Among 15 crystals with the wurtzite structure, I want the one whose lattice parameter c comes to 7.47 Å within 0.08 Å. The lattice parameter c is calculated with PW91 in GPAW, candidate by candidate. For all candidates the mean atomic mass is known beforehand, as listed here:

```
candidate  mean atomic mass (u)
ZnO                        40.7
HgO                       108.3
GaSb                       95.7
ZnS                        48.7
BP                         20.9
MgSe                       51.6
MgTe                       76.0
AlAs                       51.0
GeSn                       95.7
MgO                        20.2
SiGe                       50.4
AlSb                       74.4
AlN                        20.5
ZnSe                       72.2
MgS                        28.2
```

My choice follows earlier results for crystals with the wurtzite structure, in which a higher mean atomic mass mostly came with a larger lattice parameter c.

I start with MgSe: 6.85 Å.

That is below the target. I move to a higher mean atomic mass and take AlSb (74.4 u), which gives 7.21 Å.

Below target, so I go to MgTe, with a higher mean atomic mass of 76.0 u, and get 7.48 Å.

That is the one. I stop here.